We look for the strain along [0001] under uniaxial stress at which SiGe3 (P-6m2) has a uniaxial stress of −3.1 GPa. A deviation of up to 0.3 GPa is accepted. The calculations use Tersoff in LAMMPS. The available settings are limited to -2, -1, +1 and +2 %.

We begin with a run at +2 %. This gives 3.1 GPa. At this point the value is too high. The relevant fact is that more stretching needs more tensile stress. This points to +1 % as the next setting. The run gives 1.6 GPa.

A straight line through the last two runs reaches the target at about −2.1 %. The nearest available setting is −2 %. It gives −3.2 GPa. That meets the target of −3.1 GPa. No further runs are needed.